Which of 14 crystals that contain oxygen has a minimum direct gap of 4.1 eV, within 0.2 eV? The minimum direct gap is calculated with PBEsol+D3(BJ) in GPAW 26.7.0, one candidate at a time. The geometries used here were relaxed in advance with PBE.

Before any calculation, the mean atomic mass of every candidate is at hand:

| candidate | mean atomic mass (u) |
|---|---|
| Li2AlGaO4 (C2/m) | 22 |
| KBe2BCl2O3 (R32) | 21 |
| SiGeO4 (C2) | 27 |
| Ba2MgB6O12 (R-3) | 26 |
| KLaSn2O6 (Fm-3m) | 51 |
| MgZnO2 (Pmn2_1) | 30 |
| ZnO (P6_3mc) | 41 |
| SiGeO4 (Cmmm) | 27 |
| Rb2SnO2 (P2_12_12_1) | 64 |
| BaO2 (I4/mmm) | 56 |
| SiSn2CO8 (C2) | 34 |
| CaO (rock salt) | 28 |
| SrSb2O6 (P-31m) | 47 |
| SiGeO4 (P-42_1m) | 27 |

For crystals that contain oxygen, the mean atomic mass and the minimum direct gap tend to move in opposite directions. Earlier results show that a higher mean atomic mass mostly means a smaller minimum direct gap. The search follows that hint.

First up is MgZnO2, with a result of 1.6 eV.

This is below the target. A candidate with a lower mean atomic mass should help, and KBe2BCl2O3 has one, at 21 u. Its result is 5.6 eV.

That is too high, so the next candidate should have a higher mean atomic mass. The choice is CaO, whose mean atomic mass is 28 u. It gives 4.0 eV.

That result is close enough to the target of 4.1 eV. The search ends with this crystal.